Using PBEsol in VASP, I looked for the strain along [001] under uniaxial stress at which the maximum zone-centre phonon frequency without LO shift of Al8As5P3 (Pm) equals 449.1 cm⁻¹ to within 0.8 cm⁻¹. The settings available to me were limited to -3.6, -2.4, -1.2 and 0 %.

At 0 %, the result is 434.4 cm⁻¹. Because I had started at an extreme setting and fallen short, there was only one direction left to go. I moved to -1.2 % and obtained 439.8 cm⁻¹.

Drawing a straight line through the last two results, I expect the target near -3.3 %. I ran the closest available setting, -3.6 %, and got 449.5 cm⁻¹. This is within the tolerance, so the search is over.